Among 9 crystals of two elements, the aim is to find a crystal with an effective electron mass of 0.225 mₑ, within 0.010 mₑ. The calculations use PBE in the unnamed code and treat one candidate at a time. Earlier calculations provide the band gap for every candidate, as listed in the table.

```json
[
  {"candidate": "SrCl2", "structure": "fluorite", "band gap (eV)": 5.236},
  {"candidate": "YF3", "structure": "Fm-3m", "band gap (eV)": 5.726},
  {"candidate": "Ge3N4", "structure": "P6_3/m", "band gap (eV)": 1.822},
  {"candidate": "CaF2", "structure": "Pnma", "band gap (eV)": 7.470},
  {"candidate": "SiO2", "structure": "rutile", "band gap (eV)": 5.040},
  {"candidate": "LiC", "structure": "Immm", "band gap (eV)": 3.312},
  {"candidate": "SrF2", "structure": "Pnma", "band gap (eV)": 6.999},
  {"candidate": "SiO2", "structure": "P6_322", "band gap (eV)": 5.449},
  {"candidate": "ZnTe", "structure": "wurtzite", "band gap (eV)": 1.099}
]
```

Among crystals of two elements, a larger band gap has mostly gone with a larger effective electron mass in earlier results, and the search uses this as a guide.

1. LiC is calculated first. Its effective electron mass is 0.602 mₑ.
2. The result lies above the target. The next candidate therefore has a smaller band gap: ZnTe, at 1.099 eV, which gives 0.081 mₑ.
3. A straight line through the last two results puts the target at a band gap of about 1.711 eV. Of the candidates left, Ge3N4 comes nearest (1.822 eV), and it gives 0.231 mₑ.

The crystal therefore meets the condition, and no further candidates need to be checked.